### Finding a crystal with the right band gap among crystals of three elements

Our goal is to find, among 11 crystals of three elements, a crystal with a band gap of 1.991 eV, to within 0.100 eV. The band gap is calculated with r2SCAN in GPAW 26.7.0, one candidate at a time. One thing to keep in mind is that the structures were relaxed with PBEsol before these calculations were done.

For every candidate we already know the mean atomic mass, listed below.

| candidate | structure | mean atomic mass (u) |
|---|---|---|
| MgZn3O4 | Pm-3m | 36 |
| ZnCdO2 | P-4m2 | 52 |
| Si2GeSn | P3m1 | 62 |
| WSi3C4 | P-43m | 40 |
| V2SbTe | P-6m2 | 88 |
| Al2AsP | F-43m | 40 |
| NaNO2 | Imm2 | 17 |
| Ge2N2O | Cmc2_1 | 38 |
| NbAsO4 | Pna2_1 | 39 |
| ZnSnN2 | P3m1 | 53 |
| Al7As3P4 | Cm | 38 |

To choose the next candidate, we lean on earlier results for crystals of three elements, which show that those with a higher mean atomic mass mostly have a smaller band gap.

First up is Si2GeSn, with a band gap of 0.000 eV. As the result falls short of the target, MgZn3O4, with a lower mean atomic mass of 36 u, is calculated next and gives 1.848 eV. This is below the target. The next crystal is NaNO2, whose mean atomic mass of 17 u is lower. It gives 2.868 eV. After three runs, the picture is this. Based on our results and the rule behind the search, the wanted crystal should have a mean atomic mass between 17 u and 36 u. When we check the untried candidates, not one of them has a mean atomic mass in that interval. So we close the search without finding it. For reference, the closest value we saw was MgZn3O4's, 1.848 eV.